# Finding the strain along [0001] under uniaxial stress that gives YMn6Sn6 (P6/mmm) the maximum atomic spin moment I want

The question is at which strain along [0001] under uniaxial stress the maximum atomic spin moment of YMn6Sn6 (P6/mmm) reaches 2.318 μB, within 0.006 μB, and WC calculations in FLEUR MaX-R8.1 are used to find it. Before these calculations, all structures had been relaxed with PBE. The choice is restricted to -1.2, 0, +1.2 and +2.4 %, since those are the only settings at which runs can be made.

Starting at 0 %, the calculation yields 2.355 μB. That is higher than wanted. To find out in which direction to move, a second run was done at +1.2 %, with the result 2.392 μB. Following a linear estimate based on the last two runs, the target lies near −1.2 %. The nearest available choice, −1.2 %, gives 2.320 μB. This is close enough to the target of 2.318 μB, and the search ends after three runs.